At which biaxial strain in the (001) plane does the strain normal to the plane of Ag (fcc) reach 1.8 %, within 0.2 %? We answer this with EAM calculations in LAMMPS 22 Jul 2025. Only a fixed set of settings can be used. These are -1.5, -0.75, +0.75 and +1.5 %.

We start at -0.75 %. The result is 1.2 %. The last run gives a value that is too low. The next setting follows from the fact that a crystal that is stretched in a plane usually gets thinner across it. It is -1.5 %, and it gives 2.3 %. The search ends without a match. The settings -1.5 % and -0.75 % are next to each other, and 1.8 % lies between their results. Both miss the tolerance. -1.5 % comes closest, at 2.3 %. Linear interpolation between the two gives about -1.16 %.